The task is to determine the share of Cs replaced by Rb that brings the transverse speed of sound of CsCl (CsCl type) to 1.82 km/s within 0.01 km/s. All runs use PET-OMAD-S in UPET. Runs are available only at the following settings: 0, 33.3, 66.7 and 100 %.

A first calculation at 66.7 % returns 1.68 km/s.

Since the result falls short of the target and a single point gives no direction, a probe at 100 % follows. It returns 1.82 km/s.

The target of 1.82 km/s is met within tolerance, and the search stops here.